For Ca2CuCl2O2 (I4/mmm), the mean nearest-neighbour distance depends on the biaxial strain in the (001) plane. Using PBEsol in VASP, we search for the biaxial strain in the (001) plane that gives 2.298 Å, within 0.001 Å. Consider only -2.4, -1.2, 0, +1.2 and +2.4 %, since runs at any other setting are not possible here.

The first run, at 0 %, gives 2.307 Å. The current result is too high. It is known that stretching a crystal usually moves its atoms apart. The search therefore moves to -1.2 %, which gives 2.302 Å.

Drawing a straight line through the last two results puts the target near -2.2 %. The closest setting available is -2.4 %. It gives 2.298 Å. The result is within the tolerance of the target value, so no further run is needed. The search took three runs.